This search goes through 11 crystals with the Heusler structure to find one with a net spin moment per atom of 0.971 μB, within 0.050 μB. The net spin moment per atom is calculated for one candidate at a time, using PBEsol in FLEUR. Before these calculations, all structures were relaxed with r2SCAN. For each candidate, the density of states near the Fermi level is already known from earlier calculations:

```
candidate,DOS within 0.2 eV of the Fermi level (states/eV per atom)
CoCu2Sn,0.8
MnAu2Sn,0.3
MnGaPt2,0.5
InFeCo2,0.4
CuRu2Sn,1.6
MnPt2Sn,0.5
CrCo2Ge,0.6
FeCo2Pb,1.3
GaFeCo2,0.3
AlFeCo2,0.3
Al2CoNi,0.7
```

Among crystals with the Heusler structure, a higher density of states near the Fermi level has mostly gone together with a smaller net spin moment per atom in earlier results, which helps guide the choice here.

The first candidate is GaFeCo2, and its net spin moment per atom comes out as 1.252 μB.

That is too high. The next candidate, MnPt2Sn, has a higher density of states near the Fermi level (0.5 states/eV per atom) and gives 1.030 μB.

Drawing a straight line through the last two points, the target should be near a density of states near the Fermi level of 0.6 states/eV per atom. We take CrCo2Ge (0.6 states/eV per atom), the nearest one left, and get 1.000 μB.

This crystal meets the target of 0.971 μB within the tolerance, and the search ends.